The question was at which biaxial strain in the (001) plane the density of ThAu (Cmcm) came to 14.07 g/cm³, within 0.01 g/cm³. This was answered by PBEsol calculations in VASP 6.6.1. Only the settings 0, +0.5, +1 and +1.5 % were available for runs.

A first calculation at 0 % gave 14.17 g/cm³.

Since the value was too high and stretching a crystal usually lowers its density, the setting was moved to +1 %. That run gave 14.07 g/cm³.

That met the target within the tolerance. The search was closed after two runs.